I wanted to find out which of 17 crystals that contain zinc had a transverse speed of sound of 1.311 km/s, within 0.060 km/s. The candidates were calculated one at a time with SevenNet-l3i5 in SevenNet.

Before the search began, the mean atomic mass of each candidate was known. It is given below.

| candidate | structure | mean atomic mass (u) |
|---|---|---|
| HfZn4SnO8 | P2/m | 49.1 |
| ZnCu2SiO4 | P-3m1 | 35.6 |
| CaZn5O6 | P-4m2 | 38.6 |
| Zn3Ga2O6 | R3m | 39.2 |
| ZnAlW2 | P4/mmm | 115.0 |
| Zn4Si3GeAs8 | C2 | 63.6 |
| Zn3GaNi3Sb | Amm2 | 70.5 |
| Zn2PCl | P-6m2 | 49.3 |
| ZnHgTeSe | R3m | 118.1 |
| ZnHgSe2 | P3m1 | 106.0 |
| Na2ZnGeO4 | C2/m | 31.0 |
| Na2ZnTe2 | P2_1/c | 73.3 |
| ZnGaCu2 | P4/mmm | 65.5 |
| Mg2ZnSi2GeP6 | Cm | 35.7 |
| Zn7SeS6 | R3m | 52.1 |
| Zn3Cu2O5 | R3m | 40.3 |
| Zn2CdHg3S6 | P3m1 | 86.4 |

For crystals that contain zinc, earlier results had shown that a higher mean atomic mass mostly went with a lower transverse speed of sound. The next candidate was chosen with this in mind. The first calculation was for Zn3GaNi3Sb, and the result was 1.667 km/s. The value was too high. The next candidate therefore had a higher mean atomic mass: Na2ZnTe2, with 73.3 u, which gave 1.370 km/s. This identified the crystal that had been sought, so no more candidates were checked.